# Finding the strain along [11-20] under uniaxial stress that gives InCuSeS (R3m) a chosen volume per atom

For InCuSeS (R3m), the volume per atom depends on the strain along [11-20] under uniaxial stress. The search seeks a volume per atom of 23.57 Å³, within 0.01 Å³. The calculations use VASP with PBE. Runs can be made at -1, -0.5, 0, +0.5 and +1 % only.

A first calculation at −0.5 % yields 23.46 Å³. The last result was too low. In general, stretching a crystal usually gives it more volume. This led to 0 % as the next setting, with a result of 23.50 Å³. The last two runs define a straight line. It meets the target at about +0.88 %. The next run is at +1 %, the nearest setting. The result is 23.59 Å³. The runs at 0 % and +1 % enclose the target. The next run, at +0.5 %, gives 23.54 Å³. The results for +0.5 % and +1 % lie on either side of the target of 23.57 Å³. These two settings are neighbours, so no setting between them is available. Neither result is within the tolerance. The nearer one is +1 %, at 23.59 Å³. A straight line between them gives about +0.80 %.

Each run described above is listed below. The rows follow the order of the runs.

```
strain (%)  volume per atom (Å³)
−0.5                       23.46
0                          23.50
1                          23.59
0.5                        23.54
```